The task is to pick, from 10 crystals that contain aluminium, the one whose Young's modulus is 92.1 GPa within 8.0 GPa. We work through the candidates one by one, using PBEsol in VASP.

Here is the formation energy for each candidate, as found in earlier calculations.

| candidate | structure | formation energy (eV/atom) |
|---|---|---|
| TiTaAlRu | P4mm | -0.3199 |
| Nb3Al | Fm-3m | -0.0726 |
| GaAlAs2 | P3m1 | -0.3631 |
| Al2CuAg | P2/m | -0.0663 |
| LaYAl2O6 | P-3m1 | -3.2531 |
| TiAl2Ru | F-43m | -0.5602 |
| Li4Al4Si3Ge | P-43m | -0.2359 |
| TiAlCuW | F-43m | 0.0950 |
| Ta2Al3Co | R-3m | -0.4023 |
| AlGaB2N4 | R3m | -0.8482 |

Earlier results tell us something helpful about crystals that contain aluminium: those with a higher formation energy mostly have a lower Young's modulus. We let this guide the search. Starting with AlGaB2N4, we get a Young's modulus of 346.4 GPa. Too high. The next candidate should have a higher formation energy, so we take Al2CuAg, at -0.0663 eV/atom, and get 96.5 GPa. After two runs, we have our answer: Al2CuAg, with 96.5 GPa, meets the target of 92.1 GPa.